Screening crystals of three elements for a target minimum direct gap

To find a minimum direct gap of 1.83 eV, within 0.10 eV, among 16 crystals of three elements, we calculate the minimum direct gap of single candidates in turn, with PBEsol in Quantum ESPRESSO. Earlier calculations give the following values of mean nearest-neighbour distance for the candidates.

```
candidate  structure  mean nearest-neighbour distance (Å)
Si2CO6            C2                                1.484
KLaSe2          R-3m                                3.078
ScInO3          C2/m                                2.045
AlGa3P4          R3m                                2.357
Nb2Pd3S8        Pbam                                2.350
Al2CdTe4         I-4                                2.660
K2PtCl4       P4/mmm                                2.554
TaVS5         P2_1/m                                2.181
CdSO4            I-4                                1.604
Mg2GeO4       spinel                                1.870
YIn3O6            R3                                2.137
Li3NbS4        P-43m                                2.358
HfSiO4        I4_1md                                1.807
NaHO             R3m                                1.399
Al3In2As5      I-4m2                                2.500
Hf3Si3N8          C2                                1.800
```

Among crystals of three elements, a larger mean nearest-neighbour distance has mostly gone together with a smaller minimum direct gap in earlier results, and this guides our choice.

We begin with Li3NbS4, for which the calculation gives 3.07 eV. The value lies above the target. Moving to a larger mean nearest-neighbour distance, we calculate Al2CdTe4, whose mean nearest-neighbour distance is 2.660 Å, and get 1.68 eV. By a straight-line estimate, we want a mean nearest-neighbour distance of about 2.627 Å. The remaining candidate closest to this is K2PtCl4, at 2.554 Å, and it gives 1.87 eV. This value is within the tolerance, so this crystal is the one we wanted.